## The minimum direct gap of crystals that contain nitrogen: a targeted search

The question is which of 9 crystals that contain nitrogen has a minimum direct gap of 0.442 eV, within 0.080 eV. We calculate the minimum direct gap for one candidate at a time, with rev-vdW-DF2 in CP2K. The table below lists the mean atomic mass of each candidate, which is already known.

```
candidate,structure,mean atomic mass (u)
Y3Al2InN6,P31m,43
AgCSN,R3m,41
ScAl4GaN6,Cm,26
AlBN2,P3m1,16
Sr2ZnN2,I4/mmm,54
ScAlN2,R-3m,25
GaN,zinc blende,42
AlGa2In3N6,Cm,50
Sc2GaN3,I4/mmm,34
```

For crystals that contain nitrogen, earlier results indicate that the minimum direct gap is mostly smaller when the mean atomic mass is higher. The next candidate is chosen with this in mind.

The first candidate is AlBN2. Its minimum direct gap comes out as 1.677 eV. We are above the target and go to a higher mean atomic mass: the calculation for Sc2GaN3, with a mean atomic mass of 34 u, yields 0.490 eV. This value matches the target of 0.442 eV, so the crystal is the one sought, and we stop here.